**A search over biaxial strain in the (110) plane for a target volume per atom of Ge (diamond)**

The question here is which biaxial strain in the (110) plane gives Ge (diamond) a volume per atom of 22.261 Å³, within 0.030 Å³. We calculate the volume per atom with Tersoff, using LAMMPS 22 Jul 2025. We can only run the calculations at -1.5, -1, -0.5 and 0 %.

At 0 %, our first run yields 22.626 Å³. The current value is too high, and stretching a crystal usually gives it more volume. The next setting is therefore -1 %. It returns 22.273 Å³. Since the value is within the tolerance, the search ends.